# Finding the biaxial strain in the (0001) plane that gives LiC6 (P6/mmm) a set density

At which biaxial strain in the (0001) plane does LiC6 (P6/mmm) reach a density of 2.358 g/cm³, within 0.010 g/cm³? PET-OMAD-S calculations in UPET answer this. Only the settings -3, -1.5, 0, +1.5 and +3 % are available for runs.

The run at 0 % comes out at 2.220 g/cm³. Because stretching a crystal usually lowers its density, a value that is too low calls for −3 %. Result: 2.358 g/cm³. This is within the tolerance of the target, so the search ends.